To find the share of In replaced by Al at which InSe (R3m) has a band gap of 0.17 eV within 0.05 eV, runs at several settings are calculated with rev-vdW-DF2 in VASP. Calculations are available only at 0, 25, 50, 75 and 100 %.

The first run, at 25 %, gives 0.49 eV. This is above the target. One run does not show which way to go, so a second run is made at 75 %. It gives 1.12 eV. Since the value moved away from the target, a run on the other side is made at 0 %. It yields 0.15 eV. The result is within the tolerance, and with that the search is complete after three runs.